Selecting from crystals of four elements by formation energy

Using LDA in Quantum ESPRESSO 7.5, we calculate the formation energy of 11 crystals of four elements one after the other until one reaches −2.424 eV/atom within 0.100 eV/atom.

For every candidate the mean atomic mass is already known. The table gives it.

```
candidate     structure  mean atomic mass (u)
MgGeSbAs     I2_12_12_1                 73.40
Cd4GeTe2S3         I4mm                 87.36
Ti3Co3Si2Ge         P-6                 49.91
KGaCuAs2          P-4m2                 64.44
LiYS2O8            Amm2                 24.00
ZrTiPb2O6          Amm2                 64.95
BaCaZr2O6            Pm                 45.59
Zr2Ru2AsP           P-6                 81.75
Sr2TiSnO6        P4/mmm                 43.78
ScInBN3            C2/m                 35.43
Cd4HgSeS4         I-4m2                 85.74
```

The choice of candidates draws on earlier results for crystals of four elements: within this group, a higher formation energy mostly accompanies a higher mean atomic mass. For Cd4GeTe2S3, our first candidate, the calculation yields −0.372 eV/atom. The value lies above the target. We therefore choose Ti3Co3Si2Ge, with a lower mean atomic mass of 49.91 u, and obtain −0.846 eV/atom. We are above the target and move to LiYS2O8, whose mean atomic mass of 24.00 u is lower. This gives −2.416 eV/atom. This crystal matches the target −2.424 eV/atom and ends the search after three runs.